The aim of this part was to find the strain along [001] under uniaxial stress at which the density of Ga2SbAs (P-4m2) reached 5.153 g/cm³, within 0.005 g/cm³. To answer this, calculations were run with PBE in GPAW. Calculations could be done only for the settings 0, +1.5, +3 and +4.5 %, and no values between or beyond these were available.

The first run, at 0 %, gave 5.181 g/cm³. At this point the value was too high. From physics, stretching a crystal usually lowers its density. Following this, +3 % was run next and gave 5.119 g/cm³. A linear estimate based on the last two runs gave about +1.4 %. The run at the nearest available setting, +1.5 %, gave 5.152 g/cm³. This was within the tolerance of the target, so the search ended.